**Search for a given band gap in crystals that contain scandium**

Aim: among 12 crystals that contain scandium, find one with a band gap of 2.83 eV, within 0.20 eV. Candidates are calculated one by one with optB88-vdW in VASP. All crystal structures had been relaxed with another method, r2SCAN, before these runs. Each candidate's mean atomic mass is known beforehand and listed below.

| candidate | mean atomic mass (u) |
|---|---|
| YScIn2N4 (I-4m2) | 52.44 |
| Sc2AlGaSe6 (Cm) | 66.04 |
| MgSc2GeO6 (P2_1/c) | 28.28 |
| ScInCu2O4 (P-3m1) | 43.86 |
| ScTaO4 (P2/c) | 48.32 |
| ScPb2SbO6 (P4/mmm) | 67.71 |
| Sc2AlGaO6 (Cm) | 28.26 |
| Sc4Zn2CuIr (R-3m) | 70.79 |
| ScGaO3 (Cm) | 32.54 |
| LaScSe3 (Pnma) | 84.16 |
| Sc2AlGaS6 (Cm) | 37.90 |
| Sc2Si2O7 (C2/m) | 23.46 |

Since a higher mean atomic mass has mostly meant a smaller band gap for crystals that contain scandium in earlier results, the next candidate is picked by its mean atomic mass.

The first candidate, Sc2Si2O7, gives 4.36 eV. The result is too high. Next comes Sc2AlGaS6, whose mean atomic mass is higher (37.90 u). It gives 0.69 eV. The linear estimate from the last two results is a mean atomic mass of about 29.48 u. The closest remaining candidate is MgSc2GeO6, at 28.28 u: 4.43 eV. A straight line through the two latest results reaches the target at a mean atomic mass of about 32.40 u. Next is ScGaO3, the closest left at 32.54 u, giving 2.89 eV. The result meets the target of 2.83 eV, which ends the search with this crystal.